For TiTaCN (R3m), which pressure brings the density to 10.718 g/cm³, within 0.010 g/cm³? We calculate it with LDA, using VASP 6.6.1. The available runs are at 0, 2, 4 and 6 GPa only.

The first calculation is at 0 GPa, and it gives 10.522 g/cm³. The value so far is too low. Since pressure raises the density, the next setting to try is 4 GPa, and it gives 10.651 g/cm³. A linear estimate through the last two runs points to about 6.1 GPa. We run the nearest setting, 6 GPa, and obtain 10.713 g/cm³. This is close enough to 10.718 g/cm³, within the tolerance. The search ends after three runs.

All the runs so far appear below, from first to last.

| pressure (GPa) | density (g/cm³) |
|---|---|
| 0 | 10.522 |
| 4 | 10.651 |
| 6 | 10.713 |